**Crystals of space group P4mm screened for a given Fermi velocity**

The task was to find which of 9 crystals of space group P4mm had a Fermi velocity of 2.866 ×10⁵ m/s, within 0.050 ×10⁵ m/s. The Fermi velocity was calculated with PBEsol in SIESTA for one candidate at a time. Before these calculations, the structures were relaxed with r2SCAN. Before the search, the mean atomic mass of every candidate was already known. The values are listed here.

| candidate | mean atomic mass (u) |
|---|---|
| TiTaCuRu | 98 |
| NiCu2Ag | 73 |
| NbAlRhMo | 80 |
| TiTaCoRu | 97 |
| NbAlCuRh | 72 |
| AlCoCuW | 83 |
| NbAlRhRu | 81 |
| TiTaAlRu | 89 |
| NbAlRhW | 102 |

The choice of the next candidate followed earlier results for crystals of space group P4mm, in which a higher mean atomic mass was mostly accompanied by a lower Fermi velocity.

The first candidate was TiTaCuRu, whose Fermi velocity came out at 2.771 ×10⁵ m/s. That was too low, so a crystal with a lower mean atomic mass came next: TiTaCoRu, whose mean atomic mass was 97 u. It gave 2.861 ×10⁵ m/s. With this result close enough to 2.866 ×10⁵ m/s, the search among the crystals was complete.